The question is: what biaxial strain in the (001) plane brings the c-axis Drude plasma energy of LaIrSi3 (I4mm) to 3.733 eV, to within 0.010 eV? The calculations use PBEsol in VASP. Only the following settings can be used in a run: -2, -1, 0, +1 and +2 %.

The first setting tried is −1 %, which gives 3.812 eV. The result is too high, and one point does not give a direction. A second run at +1 % gives 3.970 eV.

A straight line through the last two runs reaches the target at about −2.0 %. The nearest available setting is −2 %, and it gives 3.729 eV. This result is within the tolerance, and the search ends after three runs.